Target: lattice parameter c of 5.23 Å, tolerance 0.01 Å. Candidates: 8 crystals of space group Pnc2 that contain oxygen. Method: SevenNet-0. Program: SevenNet 0.13.0. Calculations are made one candidate at a time.

Known values of mean atomic mass for all candidates:

| candidate | mean atomic mass (u) |
|---|---|
| ZrTiO4 | 33.85 |
| HfSnO4 | 60.20 |
| TaAlO4 | 45.32 |
| ZrHfO4 | 55.62 |
| GeSnO4 | 42.56 |
| HfGeO4 | 52.52 |
| TiGeO4 | 30.75 |
| SiGeO4 | 27.45 |

For crystals of space group Pnc2 that contain oxygen, earlier results indicate that mean atomic mass and lattice parameter c mostly rise together: a higher mean atomic mass goes with a larger lattice parameter c. This relation is used to select candidates.

1. The first candidate is TaAlO4. Its lattice parameter c is 5.53 Å.
2. Since the value exceeds the target, the search moves to a lower mean atomic mass. TiGeO4, at 30.75 u, gives 5.43 Å.
3. To lower the result, SiGeO4 is chosen, whose mean atomic mass is lower (27.45 u). Its value is 5.23 Å.

This is the crystal that was looked for. No further candidates are examined.